Goal: which of 13 crystals of space group I-4m2 has an elastic constant C11 of 254.9 GPa, within 10.0 GPa? Elastic constant C11 calculated one candidate at a time, with MACE-MPA-0 in MACE. Earlier calculations give the mean nearest-neighbour distance of each candidate. They are listed below.

```
candidate,mean nearest-neighbour distance (Å)
MgScSe2I,2.693
MgZn4S5,2.372
Ag3Pd3Sb2,2.871
FeCoNi2,2.513
LuNbSiGeO8,1.776
MgAl2Ga,2.930
Pd3Pt3Sb2,2.815
CaNiAuP2,2.518
KFeNiAs2,2.547
ZrHfTiSiO8,1.800
ZrSiO4,1.846
Cd5Te4Se,2.831
Na2LaNdO4,2.423
```

Earlier results on crystals of space group I-4m2: as the mean nearest-neighbour distance rises, the elastic constant C11 mostly falls. A larger mean nearest-neighbour distance usually means a lower elastic constant C11. This guides which candidate to try.

MgAl2Ga first. Result: 82.1 GPa.

This is below the target, so a crystal with a smaller mean nearest-neighbour distance is next: MgZn4S5, with 2.372 Å. It gives 116.1 GPa.

Under target, so smaller mean nearest-neighbour distance next. Candidate ZrSiO4, mean nearest-neighbour distance 1.846 Å. Result: 254.3 GPa.

This is the one. We stop here.